**Tuning the volume per atom of Hg2TeSe (R3m) by pressure**

The question addressed here is what pressure gives Hg2TeSe (R3m) a volume per atom of 31.66 Å³, allowing a deviation of 0.20 Å³. It is answered by calculations with PBE+D3 in CP2K. Runs can be carried out at 0, 1.5, 3 and 6 GPa and at no other settings.

The value obtained at 0 GPa, the starting point, is 32.64 Å³. The result up to this point is too high. Given that pressure lowers the volume per atom, the setting 3 GPa is taken next, and it gives 30.73 Å³. A linear estimate from the last two results places the target near 1.5 GPa, so the next run is made at 1.5 GPa, yielding 31.60 Å³. The tolerance is satisfied with this run, which concludes the search after three runs.

The runs described above are listed below in the order in which they were carried out.

| pressure (GPa) | volume per atom (Å³) |
|---|---|
| 0 | 32.64 |
| 3 | 30.73 |
| 1.5 | 31.60 |